## Search among crystals that contain oxygen by band gap

Sought is the one among 12 crystals that contain oxygen whose band gap equals 5.59 eV within 0.10 eV. Each candidate is calculated in turn with PBE+D3 using ABINIT. The crystal structures were relaxed with PBE before these calculations. For each candidate, the table gives the known mean atomic mass.

| candidate | structure | mean atomic mass (u) |
|---|---|---|
| Na2AlInSi4O12 | C2 | 24.6 |
| ZnAl2O4 | spinel | 26.2 |
| SiGe3N4O2 | P1 | 33.4 |
| GaAgO2 | P6_3/mmc | 52.4 |
| BaNa2MgP2O8 | P-3 | 28.4 |
| ZnGeO3 | R-3 | 37.2 |
| Zn2GeSnO6 | R3 | 41.8 |
| AlGaO3 | R-3 | 28.9 |
| Al2O3 | R-3 | 20.4 |
| AlGa3O6 | R3 | 33.2 |
| BaNa2MgPNO8 | P3 | 27.2 |
| NaHO | Cmcm | 13.3 |

In earlier results for crystals that contain oxygen, those with a higher mean atomic mass were mostly the ones with a smaller band gap. This is used to pick the next candidate.

1. A first calculation, for BaNa2MgPNO8, yields a band gap of 4.43 eV.
2. With the value below the target, Al2O3 is tried next for its lower mean atomic mass of 20.4 u. The result is 5.64 eV.

Since the result falls within the tolerance of the target, this crystal is the answer and the search ends.